## Crystals that contain selenium: which one has the wanted volume per atom

Which of 9 crystals that contain selenium has a volume per atom of 24.26 Å³, within 0.50 Å³? Candidates are calculated one at a time with PBE using CP2K.

Each candidate has a known mean atomic mass. These values are listed here.

| candidate | mean atomic mass (u) |
|---|---|
| Ca2SeS (P-6m2) | 47.80 |
| SnPb7Se4S4 (Cmmm) | 125.83 |
| Mg4TeSeS2 (Cmmm) | 45.99 |
| MnAl4HgSe8 (F-43m) | 71.09 |
| HfSe2 (I-42d) | 112.14 |
| Cd6Te5Se (P31m) | 115.95 |
| YSbSe3 (Immm) | 89.52 |
| Sn4Te2SeS (Pmm2) | 105.13 |
| Sc2GeTe2Se2 (Imm2) | 82.24 |

Earlier results for crystals that contain selenium show a trend. Those with a higher mean atomic mass mostly have a larger volume per atom. This trend guides the choice of candidates.

1. For Sn4Te2SeS, the first candidate, the volume per atom is 30.47 Å³.
2. The value is too high. The next crystal, MnAl4HgSe8, has a lower mean atomic mass of 71.09 u. The result is 23.16 Å³.
3. From a straight line through the last two results, the mean atomic mass should be about 76.21 u. Sc2GeTe2Se2, with 82.24 u, is the nearest one left. It gives 27.02 Å³.

The search ends here without a match. Based on the results so far and the rule that guided the search, the wanted crystal should have a mean atomic mass between 71.09 u and 82.24 u. None of the untried candidates falls in that range. The closest result was that of MnAl4HgSe8, at 23.16 Å³.